## Finding the share of In replaced by Ga at which MgZn2In2O6 (R3m) reaches a chosen lattice parameter b

Our question concerns MgZn2In2O6 (R3m): for which share of In replaced by Ga is its lattice parameter b equal to 3.2749 Å, within a tolerance of 0.0100 Å? We answer it by calculation, using MACE with MACE-MPA-0+D3(BJ). The calculations can be carried out only at the following settings: 0, 25, 50, 75 and 100 %.

To begin with, we try 25 %, and the result is 3.4064 Å. Because the value is too high and one run gives no sense of direction, we make a second run, at 0 %. This gives 3.4375 Å.

Since the last step took us further from the target, we try 75 %, on the opposite side. The result is 3.2729 Å. The result meets the target of 3.2749 Å within the tolerance, and no further runs are needed. If we interpolate between the results, we find that exactly 3.2749 Å would be obtained at approximately 74.3 %.